Using the share of Ta replaced by V to reach a given density for TaC (rock salt)

We look for the share of Ta replaced by V that brings the density of TaC (rock salt) to 8.8 g/cm³, with a tolerance of 0.4 g/cm³, using PBE calculations in VASP. The set of available settings is limited to 0, 33.3, 66.7 and 100 %.

At 33.3 %, the first calculation gives 11.7 g/cm³. The value is too high. A second run, at 0 %, is needed to see which direction helps, and it gives 14.3 g/cm³.

A linear estimate from the last two runs puts the target at about 70 %. The nearest setting we can use is 66.7 %, giving 9.0 g/cm³. The target of 8.8 g/cm³ is met within the tolerance, and the search ends here.